Picking a crystal by its change in volume per atom from gold-doped crystals

We search 11 gold-doped crystals for one with a change in volume per atom of 2.32 %, allowing 0.10 % either way. Each candidate is calculated on its own, with PBEsol in VASP. From earlier calculations we already know the distance to the site's neighbours of each candidate. Here they are:

| candidate | crystal structure | defect | mean distance to neighbours (Å) |
|---|---|---|---|
| Ag2F | CdI2 type | Au-doped, cell of 27 atoms | 2.65 |
| NiPt | P4/mmm | Au-doped, cell of 32 atoms | 2.66 |
| ScZnInO4 | R3m | Au-doped, cell of 28 atoms | 2.22 |
| TiOs | CsCl type | Au-doped, cell of 32 atoms | 2.70 |
| LiNbO3 | R3c | Au-doped, cell of 40 atoms | 2.52 |
| RuB2 | Pmmn | Au-doped, cell of 24 atoms | 2.27 |
| Co2NiS4 | spinel | Au-doped, cell of 28 atoms | 2.33 |
| GaN | zinc blende | Au-doped, cell of 32 atoms | 2.16 |
| FeNi | P4/mmm | Au-doped, cell of 32 atoms | 2.56 |
| AlPt | P2_13 | Au-doped, cell of 64 atoms | 2.66 |
| NbCo2 | cubic Laves | Au-doped, cell of 24 atoms | 2.47 |

To choose well, we use what earlier results show for gold-doped crystals, namely that a larger distance to the site's neighbours mostly comes with a smaller change in volume per atom.

1. Our first candidate, Au-doped Co2NiS4, gives 3.14 %.
2. Since the result is too high, the next candidate should have a larger distance to the site's neighbours. We take Au-doped NbCo2 (2.47 Å) and get 2.81 %.
3. We are above the target, which points to a larger distance to the site's neighbours. The next candidate is Au-doped LiNbO3, with a distance to the site's neighbours of 2.52 Å, and it gives 2.77 %.
4. To bring the value down, we go to a crystal with a larger distance to the site's neighbours: Au-doped FeNi, at 2.56 Å. This gives 2.28 %.

So this is the crystal we were looking for, and the search stops here after four runs.